The aim of this search is to identify, among 11 crystals of space group P2_1 that contain nitrogen, one whose lattice parameter a equals 4.398 Å to within 0.060 Å. Each candidate was calculated individually with MACE at the MACE-MPA-0 level.

The candidates and their known mean atomic mass are as follows.

```
candidate,mean atomic mass (u)
YAlInN3,45.5
TiNbNO3,33.8
AlNO4,17.5
HfNbNO3,55.6
Zn3WN4,54.5
TiSiN2O,24.0
HfSiN2O,50.1
Al2GaAsN2,37.8
Mg2SiGeN4,25.7
Si2PN3,21.5
SiGeN2O,28.9
```

Among crystals of space group P2_1 that contain nitrogen, a higher mean atomic mass has in earlier results mostly gone with a larger lattice parameter a. The selection of candidates was guided accordingly.

1. The calculation for SiGeN2O, the first candidate, gives 5.402 Å.
2. As the result exceeds the target, we turned to Si2PN3, whose mean atomic mass is lower (21.5 u). The calculated value is 4.387 Å.

The search thus ends with this crystal, whose value agrees with the target of 4.398 Å within the tolerance.